Screening films that contain nickel by surface energy

Which of 15 films that contain nickel has a surface energy of 0.701 J/m², within 0.080 J/m²? We calculate the surface energy for one candidate at a time, using PBEsol in VASP 6.6.1. The table below lists the mean nearest-neighbour distance of each candidate. These values come from earlier calculations.

| candidate | crystal structure | film | mean nearest-neighbour distance (Å) |
|---|---|---|---|
| Ni2Pd(010) | Immm | 8.8 Å | 2.47 |
| BaNi2As2(001) | C2/m | 3.9 Å | 2.43 |
| MnCoNi2B2(110) | Fmm2 | 5.4 Å | 2.01 |
| VNi2(110) | Immm | 4.1 Å | 2.32 |
| Ni6Pt(100) | C2/m | 15.0 Å | 2.43 |
| HfNi2Sb(10-10) | P6_3/mmc | 10.8 Å | 2.48 |
| Fe3Ni2(0001) | R-3m | 12.1 Å | 2.34 |
| TiNiSn(110) | half-Heusler | 4.1 Å | 2.37 |
| NiBi(10-10) | NiAs type | 7.1 Å | 2.57 |
| Co3Ni(110) | P4/mmm | 3.4 Å | 2.33 |
| HfCoNiSi2(010) | C2/m | 5.5 Å | 2.31 |
| Ni3Pt2(001) | C2/m | 12.4 Å | 2.50 |
| In4NiAg(100) | I422 | 6.7 Å | 2.63 |
| TiNiSi(110) | half-Heusler | 7.8 Å | 2.31 |
| NiAs2(100) | Pnnm | 11.7 Å | 2.29 |

I used a trend from earlier results for films that contain nickel. In these, a larger mean nearest-neighbour distance mostly comes with a lower surface energy.

Our first candidate is VNi2(110), with a calculated surface energy of 2.437 J/m². This is too high. So we pick a crystal with a larger mean nearest-neighbour distance: In4NiAg(100), with 2.63 Å. It gives 0.671 J/m². It meets the target within the tolerance. The search needed two runs to find this crystal.